The question addressed here is at which biaxial strain in the (001) plane the maximum zone-centre phonon frequency without LO shift of WO3 (ReO3 type) reaches 545 cm⁻¹, within 1 cm⁻¹, and calculations with GPAW at the PBE level are used to answer it. In practice this question can only be addressed at 0, +1, +2 and +3 %, since these are the only settings at which runs are possible.

The first run, at 0 %, gives 548 cm⁻¹.

A value that is too high at the very end of the range leaves only the settings on one side to be tried, and the search accordingly moved to +1 %, where the result was 545 cm⁻¹.

Since this meets the target of 545 cm⁻¹ within the tolerance, the search ended here, having required two runs in all.